The aim is to find, among 13 crystals of space group Imm2 that contain oxygen, one with a density of 6.81 g/cm³, within 0.10 g/cm³. We calculate the density for one candidate at a time with MACE-MPA-0 in MACE 0.3.16. The mean atomic mass is already known for every candidate and is listed below.

| candidate | mean atomic mass (u) |
|---|---|
| GeSnO4 | 42.56 |
| HfSiGeSnO8 | 43.83 |
| MgZn3CoO5 | 35.94 |
| TiTa2NbO8 | 52.56 |
| HfAl2PbO6 | 53.56 |
| LaLuAl2O6 | 46.38 |
| ZnAl2Ga2CdO8 | 35.66 |
| ScGa2InO6 | 39.52 |
| LaTiAl2O6 | 33.67 |
| ZrHfPb2O6 | 78.01 |
| ZnAl2In2CdO8 | 42.10 |
| NbRhIr2O8 | 59.02 |
| HfTi2TaO8 | 48.60 |

Among crystals of space group Imm2 that contain oxygen, a higher mean atomic mass has mostly gone with a higher density in earlier results, and the search uses that as a guide. A first calculation for ZnAl2In2CdO8 gives a density of 5.80 g/cm³. The result is below the target, so the next candidate should have a higher mean atomic mass. TiTa2NbO8, with 52.56 u, comes out at 7.40 g/cm³. A linear estimate from the last two results points to a mean atomic mass of about 48.70 u. The closest remaining candidate is HfTi2TaO8, at 48.60 u, and it gives 6.95 g/cm³. Drawing a straight line through the last two points, the target should sit near a mean atomic mass of 47.37 u. LaLuAl2O6 is nearest among those left, with 46.38 u, and comes out at 7.21 g/cm³. The rule of thumb fails for LaLuAl2O6, whose result is further from the target. So the mean atomic mass alone isn't enough, and the search continues. Since that is too high, we pick GeSnO4, whose mean atomic mass is lower at 42.56 u. Its result is 6.34 g/cm³. A straight line through the last two results puts the target at a mean atomic mass of about 44.62 u. Of the crystals left, HfSiGeSnO8 comes nearest (43.83 u) and gives 6.82 g/cm³. So this is the crystal we were looking for.